Which of 10 films with (10-10) faces has an electron affinity of 2.18 eV, within 0.10 eV? To answer this, I calculated the electron affinity of one candidate after another with LDA in Quantum ESPRESSO 7.5. The crystal structures had been relaxed with PBE before these calculations.

For reference, the candidates and their band gap, known from earlier calculations, are:

| candidate | crystal structure | film | band gap (eV) |
|---|---|---|---|
| CdTe(10-10) | wurtzite | 16.2 Å | 0.884 |
| ZnTe(10-10) | – | 11 Å, Te at the surface | 1.414 |
| CdPbTe2(10-10) | R-3m | 7.8 Å | 0.706 |
| ZnO(10-10) | – | 11 Å, Zn at the surface | 0.880 |
| SiC(10-10) | wurtzite | 21.4 Å, H-capped | 2.341 |
| MgZn3CdHgO6(10-10) | – | 10 Å, Hg at the surface | 1.177 |
| Sc2GaN3(10-10) | P-3m1 | 5.5 Å | 1.946 |
| Zn3CdO4(10-10) | – | 11 Å, Cd at the surface | 0.331 |
| MgZn3Cd2O6(10-10) | – | 10 Å, Cd at the surface | 1.056 |
| LiCl(10-10) | wurtzite | 10.2 Å | 5.499 |

Among films with (10-10) faces, a larger band gap has mostly gone with a smaller electron affinity in earlier results, and I chose candidates accordingly.

Starting with ZnTe(10-10), I obtain 4.03 eV. Because this is too high, I picked SiC(10-10) next, with a larger band gap (2.341 eV). The calculation yields 2.73 eV. Since the result exceeds the target, the next candidate has a larger band gap. I took LiCl(10-10) (5.499 eV) and obtained 2.19 eV. This crystal is therefore the one I was looking for.